Finding the pressure at which BaMgSe2 (R-3m) has the desired density

At what pressure does the density of BaMgSe2 (R-3m) reach 5.075 g/cm³, within 0.030 g/cm³? This is determined by calculations with PBE in Quantum ESPRESSO 7.5. The available settings are limited to 0, 2, 4 and 6 GPa, and no runs can be made at other values.

Starting at 0 GPa, the result is 4.693 g/cm³.

As pressure raises the density, and the present result is too low, the setting 2 GPa lies on the appropriate side. Its run gives 4.888 g/cm³.

A linear estimate through the two latest runs gives about 3.9 GPa. The run at the nearest setting, 4 GPa, yields 5.061 g/cm³.

This agrees with the target of 5.075 g/cm³ within the tolerance. The search stops.

A summary of the runs, in the sequence in which they were made, is given below.

```
pressure (GPa)  density (g/cm³)
0                         4.693
2                         4.888
4                         5.061
```